This section looks among 11 crystals of three elements for one whose minimum direct gap lies within 0.080 eV of 0.476 eV. Each candidate was calculated in turn with rev-vdW-DF2 in Quantum ESPRESSO 7.5. Below, each candidate is listed with its mean atomic mass, which is already known.

| candidate | structure | mean atomic mass (u) |
|---|---|---|
| AlBN2 | P-62m | 16 |
| CdSnO2 | Pm | 66 |
| Ge4TeSe3 | Cmc2_1 | 82 |
| B2PN | Pmm2 | 17 |
| ZrGeO3 | I4/m | 42 |
| MgSn3O4 | Amm2 | 56 |
| Mo2TeS3 | P3m1 | 69 |
| ZnCd2F6 | Immm | 45 |
| CdGe2Cl6 | P-3m1 | 52 |
| Sc4PbTe7 | P-3m1 | 107 |
| W3Te4Se2 | P3m1 | 136 |

For crystals of three elements, earlier results indicate that the minimum direct gap is mostly smaller where the mean atomic mass is higher. I chose the candidates accordingly. A first calculation for AlBN2 gave 2.653 eV. The value was too high. Sc4PbTe7 has a higher mean atomic mass (107 u) and gave 0.918 eV. From the last two results, a linear estimate pointed to a mean atomic mass of about 130 u. Among the remaining candidates, W3Te4Se2 was closest, with 136 u, and its result was 0.429 eV. That places the crystal within the tolerance, and the search among the candidates ended there.